## Locating a target mean nearest-neighbour distance for ZrTiO4 (Pmma) by scanning the share of Ti replaced by Sn

We determine the share of Ti replaced by Sn at which the mean nearest-neighbour distance of ZrTiO4 (Pmma) reaches 2.0488 Å within 0.0030 Å, using HSE06 calculations in the unnamed code. The accessible settings are limited to 0, 25, 50, 75 and 100 %.

A first calculation at 0 % returns 2.0035 Å. An initial calculation at the limit of the range gave a value below the target. Only settings in one direction are therefore left, and 25 % follows with 2.0181 Å. Following a straight line through the latest pair of runs points to roughly 78 %. The calculation at 75 % returns 2.0494 Å. This lies within the tolerance of the target, so the search ends after three runs.

The complete sequence of calculations is summarized in the following table, in order of execution.

\begin{tabular}{lr}
\hline
share replaced (\%) & mean nearest-neighbour distance (Å) \\
\hline
0 & 2.0035 \\
25 & 2.0181 \\
75 & 2.0494 \\
\hline
\end{tabular}